# Setting the in-plane stress of BaTiAg2Se4 (I222) through the biaxial strain in the (001) plane

For BaTiAg2Se4 (I222), an in-plane stress of 1.32 GPa is wanted, within 0.10 GPa. The biaxial strain in the (001) plane that gives it is found from PBEsol calculations in VASP. No settings other than -2, -1, +1 and +2 % can be used for the runs.

A first run at −1 % gives −0.65 GPa. The present value is too low. The side to search is set by a known relation: more stretching needs more tensile stress. Accordingly +2 % is used. It yields 1.28 GPa. This is within the tolerance, and the search ends.